Biaxial strain in the (0001) plane as a means to set the volume per atom of Ag2PbAsI (P3m1)

The aim here is to find the biaxial strain in the (0001) plane that gives Ag2PbAsI (P3m1) a volume per atom of 26.65 Å³, within 0.04 Å³. All runs use PBEsol, in GPAW. The available runs are limited to -1.5, -0.75, 0, +0.75 and +1.5 %.

The search starts at -0.75 %. This gives 26.57 Å³. So far the value is too low. It is known that stretching a crystal usually gives it more volume. The search therefore moves to +0.75 %, which gives 26.93 Å³. The target lies between the results at -0.75 % and +0.75 %. So the next run is at 0 %, between the two. It gives 26.75 Å³. No setting meets the target of 26.65 Å³. It lies between the results for -0.75 % and 0 %, which are neighbours. Both miss the tolerance. The nearest result is 26.57 Å³, from -0.75 %. Linear interpolation puts the target at about -0.42 %.